Screening crystals that contain iron by density of states near the Fermi level

This search covers 9 crystals that contain iron. The goal is a density of states near the Fermi level of 0.218 states/eV per atom, within 0.030 states/eV per atom. Each candidate is calculated in turn with LAK in VASP 6.6.1. For reference, the table gives the mean nearest-neighbour distance of all candidates. The numbers are from earlier calculations.

| candidate | structure | mean nearest-neighbour distance (Å) |
|---|---|---|
| CaFe2AsP | I4mm | 2.40 |
| Fe2Ni | antifluorite | 2.42 |
| FePd3 | Cu3Au type | 2.80 |
| Ba2TaFeO6 | P4/mmm | 2.16 |
| FeSi2 | P4/mmm | 2.34 |
| FeCo | WC type | 2.43 |
| FeNi2Pt | C2/m | 2.57 |
| Sr2FeSnO6 | Fm-3m | 2.13 |
| ZrFe2Si2 | I4/mmm | 2.39 |

Among crystals that contain iron, a larger mean nearest-neighbour distance usually goes with a higher density of states near the Fermi level. The search uses this to pick the next candidate.

1. The first candidate is CaFe2AsP. Its density of states near the Fermi level comes out as 0.416 states/eV per atom.
2. This is too high. So a crystal with a smaller mean nearest-neighbour distance is next: FeSi2, with 2.34 Å. It gives 0.312 states/eV per atom.
3. The result is above the target. The next candidate should have a smaller mean nearest-neighbour distance. That is Ba2TaFeO6, at 2.16 Å, which gives 0.069 states/eV per atom.

The search stops with no crystal found. To fit, a crystal would need a mean nearest-neighbour distance of at least 2.16 Å and at most 2.34 Å. This follows from the results of three runs and from the rule used to pick candidates. No remaining candidate has such a mean nearest-neighbour distance. The nearest value came from FeSi2, which has 0.312 states/eV per atom.